r2SCAN calculations in the unnamed code are run on 12 crystals of space group P6_3mc that contain oxygen, one at a time, until one shows a maximum zone-centre phonon frequency without LO shift of 370.8 cm⁻¹ within 20.0 cm⁻¹.

Known values of mean atomic mass for all candidates:

```
candidate,mean atomic mass (u)
YAlCO,36
YScCO,40
HfGeO4,53
CaHgSO,72
ZnO,41
La4CdS6O,73
CaAlAsO,39
CaInAsO,61
Zn2GeO3,42
YGaCO,47
YInCO,58
TiGeO4,31
```

The choice follows a trend from earlier results for crystals of space group P6_3mc that contain oxygen: where the mean atomic mass is higher, the maximum zone-centre phonon frequency without LO shift is mostly lower. The search starts with CaAlAsO, which yields 796.1 cm⁻¹. This is too high, so the next candidate has a higher mean atomic mass: CaHgSO, at 72 u. It gives 527.6 cm⁻¹. The value is too high. Moving to a higher mean atomic mass, we take La4CdS6O, whose mean atomic mass is 73 u, and obtain 375.4 cm⁻¹. The result meets the target, so this crystal ends the search.